This section looks for a density of 5.2 g/cm³, to within 0.2 g/cm³, among 11 crystals of space group Cm. The density of each candidate is computed separately with PBE in VASP.

The following table lists the mean atomic mass of each candidate, which is already available.

```
candidate    mean atomic mass (u)
HfNb5C5                        64
Si5Ge2C5                       29
Ga2In3Sb4As                   105
In3SbAsN                       93
GaInBP3                        48
MgZnS2                         38
Cs4Te5Se                      125
GaBSb2                         81
MgCdCo4O6                      39
Zn4TeS3                        61
In3NiSn                       104
```

Among crystals of space group Cm, a higher mean atomic mass has mostly gone with a higher density in earlier results, and the search uses this as a guide.

The first candidate is Si5Ge2C5, with a density of 3.4 g/cm³. Below the target, the search moves to a higher mean atomic mass and takes HfNb5C5 (64 u). This gives 8.5 g/cm³. From a straight line through the two latest results, the target corresponds to a mean atomic mass of roughly 41 u. Among the remaining crystals, MgCdCo4O6 (39 u) is closest. Its result is 5.1 g/cm³. With a result inside the tolerance, this is the crystal sought, found after three runs.